## Determination of the thickness of a film with (10-10) faces yielding a specified surface energy for AlInCu2O4 (P-3m1)

For AlInCu2O4 (P-3m1), the thickness of a film with (10-10) faces that brings the surface energy to 0.52 J/m² within 0.01 J/m² was sought through calculations with r2SCAN in the unnamed plane-wave code. Calculations can be performed only at the following settings: 5.3, 8, 10.6 and 13.3 Å.

The calculation at 8 Å, the first of the series, gave 0.70 J/m². As the value was too high and the direction of change was not yet known, a second run was made at 13.3 Å. It gave 0.52 J/m². The value agrees with the target of 0.52 J/m² within the tolerance, and the search was therefore stopped after two runs.